## Picking one of the crystals of space group I4/mmm by its maximum zone-centre phonon frequency without LO shift

The question: which of 15 crystals of space group I4/mmm has a maximum zone-centre phonon frequency without LO shift of 435 cm⁻¹, within 30 cm⁻¹? The maximum zone-centre phonon frequency without LO shift is calculated with PBE in the unnamed plane-wave code, one candidate at a time. Earlier calculations give the mean nearest-neighbour distance of each candidate. The table lists these values.

```
candidate,mean nearest-neighbour distance (Å)
Li2Nb2PbO7,2.0515
LaPd2Ge2,2.7067
LaB2,1.9341
TaNbAl2Pb4O12,2.1069
Li2MgNb2O7,2.0286
Sc4GaN5,2.1976
Mn2Ni,2.4423
CdPb2Cl6,2.7527
K3Na2Br5,3.1623
Al2Pt,2.6011
Pd2Pt,2.7906
GdPd2P2,2.5021
Cs3Na2Br5,3.2723
Rb3Na2Br5,3.2220
TaSi2,2.6881
```

The trend holds within crystals of space group I4/mmm. Earlier results link a larger mean nearest-neighbour distance to a lower maximum zone-centre phonon frequency without LO shift in most cases. So the mean nearest-neighbour distance guides the choice.

1. Starting with Li2MgNb2O7, we obtain 805 cm⁻¹.
2. We are above the target. We pick a crystal with a larger mean nearest-neighbour distance. That is Al2Pt, with 2.6011 Å, and it gives 424 cm⁻¹.

This is the crystal we wanted. No further candidates are needed.